We screened 9 crystals of four elements for a formation energy of -1.56 eV/atom, within 0.09 eV/atom, by calculating one candidate at a time with PBE in VASP. Earlier calculations had provided the mean nearest-neighbour distance for every candidate, as summarised in the following table.

```
candidate   structure  mean nearest-neighbour distance (Å)
Ba2LaTi3O8     P4/mmm                                2.152
Sr2RuS2O2        Imm2                                2.316
TaNb2VSe8        Cmmm                                2.524
Pb2Te2SeS        C2/m                                2.797
Sc2Al2GaN5       C2/m                                2.077
CoNiRu2Si8       R-3m                                2.340
MgNb2Pb3O9      P-3m1                                2.135
Mg4GeSnO8        P3m1                                1.926
LaAl2BiO6      P4/nbm                                2.033
```

For crystals of four elements, earlier results indicated that the formation energy was mostly higher when the mean nearest-neighbour distance was larger. The choice of candidates followed this trend. First, -2.68 eV/atom was obtained for LaAl2BiO6. To raise the result, we selected Sr2RuS2O2, whose mean nearest-neighbour distance of 2.316 Å was larger, and obtained -1.54 eV/atom. This crystal was therefore identified as the one sought, and the search ended after two runs.